The aim is to find the share of S replaced by Se at which the lattice parameter a of NbSnS4 (P2/m) reaches 5.691 Å, within 0.010 Å. Calculations with PBE+D3(BJ) in VASP 6.6.1 answer this. The calculations are available only at the following settings: 0, 25, 50, 75 and 100 %.

A first calculation is made at 50 %. It yields 5.749 Å. The value exceeds the target. A second setting, 100 %, is tried to see how the result responds. It gives 5.835 Å. A linear estimate puts the target at roughly 16 %. The nearest setting, 25 %, gives 5.688 Å. With this result, the target of 5.691 Å is met within the tolerance. The search is complete.

The table that follows records each run in the sequence in which it was performed.

| share replaced (%) | a (Å) |
|---|---|
| 50 | 5.749 |
| 100 | 5.835 |
| 25 | 5.688 |